To find the biaxial strain in the (001) plane at which ZnCdSe2 (Cm) had a mean nearest-neighbour distance of 2.4990 Å, within 0.0010 Å, a series of Stillinger-Weber calculations was run in LAMMPS. Runs could be performed only at -2.4, -1.6, -0.8 and 0 %.

Starting at -0.8 %, the first result was 2.4931 Å. At this stage the result was too low. It is known that stretching a crystal usually moves its atoms apart, so the search moved to 0 %. There the value was 2.4995 Å.

Since this fell within the tolerance, the search stopped after two runs. Interpolating between the runs, exactly 2.4990 Å would have been reached at about -0.062 %.